The task is to pick, from 11 crystals that contain silicon, the one whose minimum direct gap is 2.6 eV within 0.2 eV. We work through the candidates one by one, using revPBE in GPAW 26.7.0. Before these calculations, the crystal structures had been relaxed with a different method, PBE.

For every candidate, the mean atomic mass is already known. The table lists it.

\begin{tabular}{lrr}
\hline
candidate & structure & mean atomic mass (u) \\
\hline
ZrSi2O6 & C2 & 27 \\
MgSiN2 & Pna2\_1 & 20 \\
SiSn & C2/c & 73 \\
GeSiC2 & R3m & 31 \\
SnSiO4 & C2 & 35 \\
SiGeO4 & P2\_1/c & 27 \\
SiO2 & rutile & 20 \\
SnSiO4 & P2\_1 & 35 \\
ZrSiC2 & P3m1 & 36 \\
WSiGeO6 & P2 & 42 \\
Si3N4 & P31c & 20 \\
\hline
\end{tabular}

For crystals that contain silicon, earlier results suggest that a higher mean atomic mass usually goes with a smaller minimum direct gap. This helps us decide which candidate to try.

The first candidate is WSiGeO6, and its minimum direct gap comes out as 1.0 eV. We are below the target, so we go to SiGeO4, whose mean atomic mass of 27 u is lower. This gives 2.7 eV. This is within the tolerance of the target, so this crystal is the one we were looking for.